At which share of Zr replaced by Ti does the band gap of ZrO2 (P4_2/nmc) come to 4.8 eV, within 0.1 eV? Calculations with G0W0@PBE in VASP 6.6.1 answer this. The crystal structures come from an earlier relaxation with a different method, PBE. Only the settings 0, 25, 50, 75 and 100 % are available for this search.

The search begins at 100 %, which yields 3.9 eV.
The opening run takes the outermost setting and falls short of the target. No setting lies further out, so the next candidate is 50 %. It gives 4.8 eV.
This lies within the tolerance, so the search stops here.